This entry records a search for the pressure at which HfWO5 (I4mm) attains a mean nearest-neighbour distance of 1.8547 Å to within 0.0020 Å, using PET-MAD-S 1.6 in UPET. For this question the available runs cover 0, 3, 6 and 9 GPa only.

At 3 GPa, the starting point, the calculation yields 1.8481 Å. Given that pressure usually brings the atoms closer together, a result that is too low calls for a move toward 0 GPa. The run there gives 1.8600 Å. Between the neighbouring settings 0 GPa and 3 GPa the result passes the target of 1.8547 Å, but neither of them lands within the tolerance. The best available is 0 GPa, which gives 1.8600 Å, and a straight line drawn between the two results meets the target at about 1.3 GPa.